### Selecting among zinc-doped crystals a crystal with a chosen maximum gap near the Fermi level

In this example we ask which of 9 zinc-doped crystals has a maximum gap near the Fermi level of 1.022 eV, within 0.050 eV. The maximum gap near the Fermi level is calculated for one candidate at a time, using PBEsol in the unnamed plane-wave code.

Earlier calculations have already given the distance to the site's neighbours of every candidate. These values are collected in the following table.

| candidate | crystal structure | defect | mean distance to neighbours (Å) |
|---|---|---|---|
| GaInP2 | Pmn2_1 | Zn-doped, cell of 32 atoms | 2.36 |
| CdCuAgSiSe4 | I-4 | Zn-doped, cell of 32 atoms | 2.52 |
| ScInCu2O4 | P-3m1 | Zn-doped, −1% biaxial strain in the (0001) plane, cell of 32 atoms | 2.12 |
| CdTe | wurtzite | Zn-doped, cell of 36 atoms | 2.66 |
| Tl2BiSbTe4 | P-1 | Zn-doped, cell of 32 atoms | 3.14 |
| AlIn3Se4 | – | Zn-doped, sheet, cell of 24 atoms | 2.51 |
| AlGa3O6 | R3 | Zn-doped, cell of 40 atoms | 2.06 |
| AlAgO2 | R-3m | Zn-doped, cell of 28 atoms | 2.06 |
| InTe | – | Zn-doped, sheet, cell of 36 atoms | 2.63 |

Among zinc-doped crystals, a larger distance to the site's neighbours has mostly gone together with a smaller maximum gap near the Fermi level in earlier results. This helps us decide which candidate to try next. A first calculation is made for Zn-doped Tl2BiSbTe4. The result is 0.320 eV. Because this is too low, the next run is for Zn-doped CdTe, a crystal with a smaller distance to the site's neighbours (2.66 Å). It yields 0.705 eV. The last two results define a straight line, which reaches the target at a distance to the site's neighbours of approximately 2.26 Å. The remaining candidate nearest to this is Zn-doped GaInP2, with 2.36 Å, and it gives 1.022 eV. This crystal therefore meets the target of 1.022 eV, and the search is complete. It took three runs.